Finding a crystal with a wanted band gap among crystals of space group Cm

Using the unnamed code with r2SCAN+D3(BJ)-ATM, the band gap is calculated for one candidate at a time, to find which of 13 crystals of space group Cm has a value of 1.26 eV, within 0.20 eV. A separate method, PBEsol, was used to relax the crystal structures before these calculations were made. The table below lists the known mean atomic mass for each of the candidates.

| candidate | mean atomic mass (u) |
|---|---|
| LaScTa2O8 | 56.15 |
| MgZn6CdO8 | 41.06 |
| Mg5SnO6 | 28.02 |
| LaScNb2O8 | 41.47 |
| Mg5ZnO6 | 23.57 |
| GaInSb2 | 107.02 |
| AlIn4Sb2P3 | 82.27 |
| Hg4Se3S | 133.92 |
| Cd4Se3S | 89.83 |
| ScInN2 | 46.95 |
| AlGa3O6 | 33.21 |
| Y3AlO6 | 38.97 |
| AlIn3O6 | 46.74 |

Earlier results for crystals of space group Cm show that those with a higher mean atomic mass mostly have a lower value of the band gap. This was used to guide the choice of candidates. For the first candidate, Y3AlO6, the calculated band gap is 4.11 eV. This is too high, so the next candidate has a higher mean atomic mass: GaInSb2, with 107.02 u. It gives 0.00 eV. A linear estimate points to a mean atomic mass of about 86.16 u. Among the remaining crystals, Cd4Se3S is closest (89.83 u). For it, 1.22 eV is found. This result is close enough to the target of 1.26 eV, so the search ends with this crystal after three runs.